The question is: what biaxial strain in the (11-20) plane brings the density of HfMoN2 (P-3m1) to 11.29 g/cm³, to within 0.01 g/cm³? The calculations use SevenNet-l3i5 in SevenNet 0.13.0. Runs can be done at -1.6, -0.8, 0, +0.8 and +1.6 %, and at no other setting.

The first run, at 0 %, gives 11.17 g/cm³.

The next run uses -0.8 % and gives 11.23 g/cm³. This choice follows from two facts: the value so far is too low, and stretching a crystal usually lowers its density.

The linear estimate from the last two runs is about -1.60 %. At -1.6 %, the nearest available setting, the result is 11.29 g/cm³.

No further runs are needed, because this value is within the tolerance. In total, the search took three runs.

For reference, the runs described so far are given below in the order of calculation.

| strain (%) | density (g/cm³) |
|---|---|
| 0 | 11.17 |
| -0.8 | 11.23 |
| -1.6 | 11.29 |